Using SevenNet-0+D3(BJ) in SevenNet, we look for the biaxial strain in the (001) plane at which AlGaSbAs (Pmm2) has a volume per atom of 25.01 Å³, give or take 0.03 Å³. We can only run the calculation at -3, -2, -1 and 0 %.

The first run, at 0 %, gives 25.67 Å³.

With the value too high at this point, the physics helps: stretching a crystal usually gives it more volume. Following that, the next setting is −1 %, which gave 25.45 Å³.

Drawing a straight line through the last two results puts the target at about −3.0 %. We run at −3 %, the closest setting available, and get 24.99 Å³.

This meets the target of 25.01 Å³ within the tolerance, so no further runs are needed.